# Finding a target effective electron mass among crystals that contain aluminium

Among 13 crystals that contain aluminium, we look for one whose effective electron mass equals 0.575 mₑ within 0.060 mₑ. VASP calculates the effective electron mass at the revTPSS level for one candidate at a time. These calculations use structures previously relaxed with PBEsol.

We already know the minimum direct gap of each candidate from earlier calculations, listed here.

| candidate | structure | minimum direct gap (eV) |
|---|---|---|
| Al3In2AsP4 | R3m | 1.83 |
| ScAlO3 | R32 | 4.74 |
| Sc3AlIn2N6 | P3m1 | 1.28 |
| SrZrAl2O6 | R32 | 3.74 |
| AlGaIn2O6 | Cm | 1.93 |
| LaLuAl2O6 | R32 | 5.03 |
| AlIn2P3 | Imm2 | 1.52 |
| YAlN2 | C2/m | 1.93 |
| Al5Sb2As2P | R3m | 0.81 |
| AlInTeC | R3m | 0.46 |
| ScAlN2 | P-4m2 | 2.89 |
| SrHfAl2O6 | P4/mmm | 2.80 |
| AlIn2As3 | Imm2 | 0.55 |

The choice draws on earlier results for crystals that contain aluminium: where the minimum direct gap is larger, the effective electron mass is mostly larger as well.

Starting with Al5Sb2As2P, we obtain 0.331 mₑ.

Too low. The next choice is AlIn2P3, with a larger minimum direct gap of 1.52 eV, and it returns 0.119 mₑ.

Contrary to the guiding rule, AlIn2P3 lands further from the target. The minimum direct gap does not decide the outcome alone, and we go on. To raise the value, we pick a crystal with a larger minimum direct gap, SrHfAl2O6 at 2.80 eV. It gives 0.540 mₑ.

This crystal satisfies the target of 0.575 mₑ within the tolerance, and the search closes after three runs.